The target is a mean nearest-neighbour distance of 1.9727 Å for HfTi3O8 (Immm), within 0.0010 Å. The setting to vary is biaxial strain in the (001) plane. Each run uses AM05 in SIESTA 5.4.2. The settings at which a calculation may be performed are restricted to 0, +0.75, +1.5 and +2.25 %.

The first result is 1.9571 Å. It comes from the run at 0 %.

So far the result was too low. It is known that stretching a crystal usually moves its atoms apart. That pointed to +1.5 % as the next setting. The run gave 1.9727 Å. The target is met within the tolerance. That ends the search after two runs.